The task is to identify which of 9 crystals of space group Cm has a mean nearest-neighbour distance of 2.233 Å within 0.020 Å. Candidates are calculated one after another with PBE, using VASP 6.6.1. The candidates are listed below together with their mean atomic masses, which are known in advance.

```
candidate,mean atomic mass (u)
La3ScO6,56
Ga5InSb3P3,77
Ga8As7P,70
Al2WSnO8,40
Ge2BiSbSe5,97
Nb2AsP3,59
MgMnGe2N4,35
FeCoPd2,82
Si5Sn3,62
```

In earlier results for crystals of space group Cm, the mean atomic mass and the mean nearest-neighbour distance mostly increase together. This relation, limited to crystals of space group Cm, served as a guide in the search. The first candidate is Ge2BiSbSe5, for which a mean nearest-neighbour distance of 2.640 Å is obtained. Since the value is too high, the search moves to a lower mean atomic mass. For Ga8As7P, with 70 u, 2.462 Å is obtained. The straight line through the latest two results reaches the target near a mean atomic mass of 35 u. MgMnGe2N4, whose mean atomic mass of 35 u is the closest of the remaining candidates, is calculated next and gives 1.896 Å. Assuming a linear relation between the last two points, the target corresponds to a mean atomic mass of roughly 56 u. Among the candidates left, La3ScO6 is closest at 56 u, and it yields 2.223 Å. This is within the tolerance of the target, 2.233 Å, and this crystal is therefore identified as the one sought. The search ended after four runs.